The aim was to find which of 10 crystals that contain tin had an effective hole mass of 0.120 mₑ, within 0.030 mₑ. The effective hole mass was calculated with GLLB-SC in GPAW, one candidate at a time. The crystal structures had been relaxed beforehand with HSE06. Earlier calculations had already given the band gap of every candidate. These values were as follows.

| candidate | structure | band gap (eV) |
|---|---|---|
| CaSn2O5 | C2/c | 4.05 |
| Ge3Sn3N8 | Imm2 | 1.51 |
| SiGe2Sn3N8 | Cm | 1.81 |
| ZnSnP2 | I-42d | 1.65 |
| SnS2 | Fd-3m | 2.51 |
| Si3Sn3N8 | Imm2 | 3.17 |
| ZnSnPbSe3 | P3m1 | 1.47 |
| Cd2SiSnP4 | I-4 | 2.17 |
| ZnSnAsP | I2_12_12_1 | 0.87 |
| Ca2SiSnP4 | I-4 | 2.54 |

The choice of candidates followed earlier results for crystals that contain tin, in which a larger band gap mostly came with a larger effective hole mass.

Ca2SiSnP4 was calculated first and gave 0.514 mₑ. The value lay above the target. SiGe2Sn3N8, with a smaller band gap of 1.81 eV, was calculated next and gave 0.824 mₑ. Contrary to the rule of thumb, SiGe2Sn3N8 gave a result further from the target. The band gap evidently did not decide everything, and the search continued. Since the value was above the target, the search moved to a smaller band gap with ZnSnAsP, at 0.87 eV, which gave 0.118 mₑ. This crystal met the tolerance, and the search stopped after three runs.